Finding the biaxial strain in the (001) plane that gives SiO2 (rutile) the right static permittivity

The aim here is to find the biaxial strain in the (001) plane at which the static permittivity of SiO2 (rutile) reaches 11.2, within 0.1. Calculations with PBE in VASP 6.6.1 provide the answer. Because runs can only be performed at -1.5, -1, -0.5 and 0 %, the question comes down to choosing among these settings.

To begin with, a run at -1.5 % gives 10.6. Since the opening run was already at an extreme setting and fell short, the search could only move in one direction from there. It turned next to -0.5 %, which yields 11.2. The result sits close enough to the target to count as a hit, and the search finishes after two runs.